For BaMn2As2 (I4/mmm) I wanted the biaxial strain in the (001) plane at which the maximum atomic spin moment reaches 2.90 μB, within 0.01 μB. I searched for it with LDA calculations in GPAW. All structures come from an earlier relaxation with PBEsol, and I used them as they were. The settings are limited to -1, -0.5, 0, +0.5 and +1 %, so any run has to use one of them.

At -0.5 %, the first run gave 2.84 μB. The value is too low, and one run alone does not show the direction. A second run at 0 % gave 2.87 μB. Following a straight line through the last two runs leads to about +0.50 %. The nearest available setting, +0.5 %, gave 2.90 μB. Since this lies within the tolerance, no further runs were needed. The search took three runs in total.